Which share of Ga replaced by Al gives GaS (R-3m) the gap between filled and empty levels we want?

For GaS (R-3m), the aim is a gap between filled and empty levels of 1.78 eV, within 0.01 eV. The question is what share of Ga replaced by Al gets there, and r2SCAN+D3(BJ) calculations in the unnamed plane-wave code answer it. The calculations can only be run at a fixed set of settings: 0, 7.14, 12.5 and 25 %.

A first calculation is made at 7.14 %. It returns 1.97 eV.

The value is above the target. With a single point the direction is unclear, so the next run is at 25 %, giving 1.78 eV. That is within the tolerance, so the search ends after two runs.